### Search over biaxial strain in the (0001) plane for a target strain normal to the plane of Li2TaNbO6 (R3)

At which biaxial strain in the (0001) plane does the strain normal to the plane of Li2TaNbO6 (R3) reach -0.257 %, within 0.060 %? Calculations with SevenNet-l3i5 in SevenNet 0.13.0 are used to find it. The available settings are -1.5, -0.75, +0.75 and +1.5 %, and runs at any other setting are not possible.

The search begins at +1.5 %, which gives -0.530 %. The current value is too low. Since a crystal that is stretched in a plane usually gets thinner across it, the next run uses -0.75 %, which gives 0.315 %. The last two results, joined by a straight line, reach the target at about +0.77 %. At +0.75 %, the nearest available setting, the result is -0.283 %. That meets the target of -0.257 %. Search complete.

All runs from the text above, in order of execution, are collected in the table below.

```
strain (%),normal strain (%)
1.5,-0.530
-0.75,0.315
0.75,-0.283
```